**The work function of films with (001) faces: looking for a match**

The task is to find, among 10 films with (001) faces, a crystal with a work function of 4.592 eV give or take 0.030 eV. We work through the candidates one by one, using PBE in SIESTA 5.4.2.

For each candidate, the mean nearest-neighbour distance is already known from earlier calculations. The values are collected in the following table.

```
candidate,crystal structure,film,mean nearest-neighbour distance (Å)
PdF2(001),rutile,6.9 Å,2.04
Ag2Pt4Mo3(001),–,"12 Å, Ag at the surface",2.73
VO2(001),P4_2/mnm,7.1 Å,1.84
SnPbBi2(001),–,"13 Å, Sn at the surface",3.12
Cu2Pd3(001),–,"10 Å, Cu at the surface",2.63
Al2Ni(001),–,"12 Å, Al at the surface",2.57
MgZn(001),C2/m,9.2 Å,2.75
VNi2(001),Immm,15.0 Å,2.51
NiSi(001),P2_13,8.9 Å,2.34
Al4Ni3(001),C2/m,9.0 Å,2.41
```

When choosing among films with (001) faces, it helps that a larger mean nearest-neighbour distance has mostly gone with a smaller work function in earlier results for such crystals. We let this guide the search. The search opens with VO2(001), whose calculated work function is 4.713 eV. The result is above the target. We therefore move to a larger mean nearest-neighbour distance and try PdF2(001) (2.04 Å), which gives 5.530 eV. Here the rule of thumb did not hold, since PdF2(001) moved the result away from the target. The mean nearest-neighbour distance is only part of the picture, and the search continues. We are too high, which points to a crystal with a larger mean nearest-neighbour distance. With 2.57 Å, Al2Ni(001) fits, and it gives 3.893 eV. A linear estimate from the last two results suggests a mean nearest-neighbour distance of roughly 2.34 Å. NiSi(001), with 2.34 Å, is the nearest candidate left, and its result is 4.595 eV. This is the crystal we were looking for.